The search concerns 11 crystals that contain beryllium, of which one with a Debye temperature of 338 K (within 10 K) is wanted. Each Debye temperature is calculated separately with r2SCAN in VASP. The candidates are listed below together with their volume per atom, taken from earlier calculations.

\begin{tabular}{lrr}
\hline
candidate & structure & volume per atom (Å³) \\
\hline
BeTe & wurtzite & 22.70 \\
Be2SiSnSb2As2 & P1 & 23.37 \\
BeWO4 & F-43m & 20.02 \\
BeSO4 & I-4 & 11.55 \\
HfBeAg2S4 & I-42m & 21.15 \\
Be2SiGeAs2P2 & P1 & 18.18 \\
Be2C & antifluorite & 6.76 \\
Be3HgSeS3 & P3m1 & 17.56 \\
MnBeSe2 & P-4m2 & 21.16 \\
Be2SiSnSb4 & I-4 & 26.45 \\
Be2SiGeAsP3 & P1 & 17.61 \\
\hline
\end{tabular}

The choice is guided by earlier results for crystals that contain beryllium, in which those with a larger volume per atom mostly have a lower Debye temperature. Be2C is calculated first and yields 1692 K. As the value is too high, Be2SiSnSb4 is calculated next, its volume per atom being larger at 26.45 Å³. The result is 303 K. The value lies below the target. The next candidate, Be2SiSnSb2As2, has a smaller volume per atom (23.37 Å³) and yields 347 K. The target value of 338 K is reached with this crystal, after three runs in total.